Which of 13 crystals of space group P4/mmm that contain palladium has a net spin moment per atom of 1.790 μB, within 0.070 μB? The net spin moment per atom is calculated with PBE in VASP 6.6.1 for one candidate at a time. The table below lists the density of states near the Fermi level of every candidate, taken from earlier calculations.

```
candidate   DOS within 0.2 eV of the Fermi level (states/eV per atom)
Ni2PdPt                                                           1.5
FePd                                                              0.7
Mn2PdRh                                                           0.6
Mn2PdPt                                                           0.5
Fe2PdRh                                                           1.1
FeAuPd6                                                           1.0
Cr6PdRuN2                                                         1.1
CoNi6Pd                                                           1.4
CoNiPd2                                                           1.5
MnFe2Pd3                                                          0.7
Fe2CoPd                                                           0.7
Fe4CoNi2Pd                                                        1.2
NiAu2Pd                                                           1.2
```

Guide for the choice: in earlier results on crystals of space group P4/mmm that contain palladium, those with a higher density of states near the Fermi level mostly had a smaller net spin moment per atom. The search begins with Mn2PdRh, which gives 2.230 μB. Above target. MnFe2Pd3, whose density of states near the Fermi level is higher at 0.7 states/eV per atom, gives 1.826 μB. This crystal matches the target of 1.790 μB. The search ends after two runs.